**Searching crystals with the rock-salt structure for a chosen longitudinal speed of sound**

The question was which of 14 crystals with the rock-salt structure reaches a longitudinal speed of sound of 6.03 km/s within 0.20 km/s, and we answered it by calculating one candidate at a time with r2SCAN in the unnamed code.

The table below lists the mean nearest-neighbour distance of each candidate, as known from earlier calculations.

\begin{tabular}{lr}
\hline
candidate & mean nearest-neighbour distance (Å) \\
\hline
SnS & 2.903 \\
TaGe & 2.614 \\
CeS & 2.843 \\
LaSe & 3.054 \\
AlP & 2.523 \\
PbTe & 3.267 \\
CdO & 2.353 \\
VN & 2.049 \\
TaB & 2.292 \\
GaN & 2.109 \\
KCl & 3.147 \\
RbF & 2.818 \\
ScAs & 2.737 \\
AgBr & 2.893 \\
\hline
\end{tabular}

Since crystals with the rock-salt structure with a larger mean nearest-neighbour distance have mostly shown a lower longitudinal speed of sound in earlier results, the candidates are chosen with this in mind.

1. For AgBr, the first candidate, the longitudinal speed of sound is 3.02 km/s.
2. The result is under the target, so the next choice was TaB, with its smaller mean nearest-neighbour distance of 2.292 Å. It gives 6.08 km/s.

This lies within the tolerance around the target of 6.03 km/s, so this crystal is the one sought, found after two runs.